Adjusting the biaxial strain in the (111) plane to reach a set minimum direct gap in CdTe (zinc blende)

We sought the biaxial strain in the (111) plane at which the minimum direct gap of CdTe (zinc blende) reaches 0.72 eV to within 0.01 eV, using PW91 calculations in Elk. The crystal structures used in these calculations had previously been relaxed with PBEsol. Runs are available at 0, +0.75, +1.5 and +2.25 % and at no other settings.

At +0.75 %, the initial run gave a value of 0.67 eV. The result lies below the target. To establish the trend, a second point was calculated at +2.25 %, giving 0.55 eV. A linear estimate based on the last two runs places the target near +0.13 %. We therefore calculated at 0 %, the closest available setting, and obtained 0.74 eV. No setting met the tolerance. The target of 0.72 eV lies between the results for 0 % and +0.75 %, which are neighbouring settings, but neither result is close enough. The nearer of the two is 0 %, with 0.74 eV, and linear interpolation between them places the target at about +0.21 %.